This search looks for the biaxial strain in the (001) plane that brings the minimum direct gap of BaSrTiSnO6 (F-43m) to 5.188 eV within 0.009 eV. All runs use HSE06+D3(BJ)-ATM in the unnamed plane-wave code. Before these calculations, all structures were relaxed with LDA. Runs are possible only at the following settings: -4.5, -3, -1.5 and 0 %.

A first run at 0 % comes out at 5.016 eV. Too low at the extreme setting means the remaining settings are all on one side. The next run uses -3 % and returns 5.122 eV. A straight line through the last two runs reaches the target at about -4.9 %. The nearest available setting is -4.5 %, which gives 5.187 eV. The target is reached at -4.5 %, with 5.187 eV. In total, three runs were needed.